### The density of Ga2AsP (Cm) as a function of biaxial strain in the (100) plane

Calculations with LDA in SIESTA were used to determine the biaxial strain in the (100) plane for which Ga2AsP (Cm) reaches a density of 4.963 g/cm³, within 0.010 g/cm³. The available runs are restricted to -3, -2, -1 and 0 %, and intermediate settings were not computed.

The search began at 0 %, where the value is 4.818 g/cm³. So far the result is too low. Because stretching a crystal usually lowers its density, the search continued with -1 % and obtained 4.888 g/cm³. A linear estimate from the last two runs points to about -2.1 %. We used -2 %, as near to this as possible, and found 4.957 g/cm³. That is close enough to the target, 4.963 g/cm³, and the search stops here after three runs.